This section searches 9 crystals that contain magnesium for a band gap of 3.425 eV, with a tolerance of 0.070 eV. We compute the band gap of one candidate after another with LDA in CP2K.

The table below gives the known mean atomic mass of each candidate.

```
candidate  structure  mean atomic mass (u)
Mg3ZnSe4        R-3m                  56.8
MgPb2Se3       P-3m1                 112.6
Mg2Cd3O5        Imm2                  46.6
MgSiAs2       Pna2_1                  50.6
Mg8SiPb3       Pm-3m                  70.3
MgZn3S4         P3m1                  43.6
Ca3MgC4N8       R-3m                  19.0
MgCdI2Br2       Pmm2                  91.7
Mg3Zn5O8        Amm2                  33.0
```

The choice of the next candidate follows a trend seen in earlier results for crystals that contain magnesium: a higher mean atomic mass mostly comes with a smaller band gap.

The search starts with MgPb2Se3. Its band gap is 0.332 eV.

Since the result falls short of the target, the next candidate has a lower mean atomic mass. We take Ca3MgC4N8 (19.0 u) and find 3.378 eV.

With this crystal the search reaches its goal. It takes two runs in all.